Search over share of Mg replaced by Ca for MgH2 (rutile). Target lattice parameter a: 4.6693 Å ± 0.0300 Å. Method PET-OMat-S, program UPET. The grid of settings is fixed at 0, 25, 50 and 100 %, so every run has to use one of these.

Run 1: 50 %, result 4.8235 Å. The value is above target. To find the direction, a second run at 100 % gives 5.0985 Å. The last two runs put the target at about 22 % on a straight line. The closest setting, 25 %, gives 4.6536 Å. The target is met within tolerance after three runs. No further runs.